## The volume per atom of Ba2VSbO6 (Fm-3m) as a function of biaxial strain in the (001) plane: work so far

For Ba2VSbO6 (Fm-3m), the task is to tune the biaxial strain in the (001) plane until the volume per atom is 14.061 Å³, within 0.020 Å³. Each setting is calculated with PET-OMat-S in UPET. We can run the calculation at -1.2, 0, +1.2 and +2.4 %, but not at settings between these values.

The search begins at +2.4 %, with a result of 14.276 Å³. Our current value was too high. Physics helps here: stretching a crystal usually gives it more volume. That fixes the side of the next setting, 0 %, and the run there gave 13.879 Å³. A straight line through the last two runs reaches the target at about +1.1 %. The nearest setting available is +1.2 %, and it gives 14.051 Å³. That meets the target of 14.061 Å³ within the tolerance, which ends the search after three runs.